**Strain along [001] under uniaxial stress needed for a given mean nearest-neighbour distance in Si3Ge3SnC (Cm)**

Search over strain along [001] under uniaxial stress for Si3Ge3SnC (Cm). Target mean nearest-neighbour distance: 2.2042 Å ± 0.0005 Å. Method GFN1-xTB, program tblite. Runs are possible only at -1.2, 0, +1.2 and +2.4 %.

The first calculation, at 0 %, returns 2.2074 Å.

Current result: too high. Because stretching a crystal usually moves its atoms apart, -1.2 % is the setting to try next. The run gives 2.2039 Å.

This result is close enough to 2.2042 Å, and the search ends.